For TaFeSb (half-Heusler), the share of Sb replaced by Bi is sought at which the volume per atom comes to 18.03 Å³ (within 0.06 Å³). The runs use PBEsol in CP2K. The accessible settings are limited to 0, 25, 50, 75 and 100 %.

The first run, at 0 %, gives 17.31 Å³. Since the first run sat at one end of the range and came out too low, only the settings on the opposite side are left. 50 % is next and gives 17.88 Å³.

The last step went the right way but not far enough. The next run, at 75 %, gives 18.17 Å³. The target 18.03 Å³ lies between the results of the neighbouring settings 50 % and 75 %, yet both miss the tolerance. Closest: 75 %, giving 18.17 Å³. Linear interpolation puts the target at about 63 %.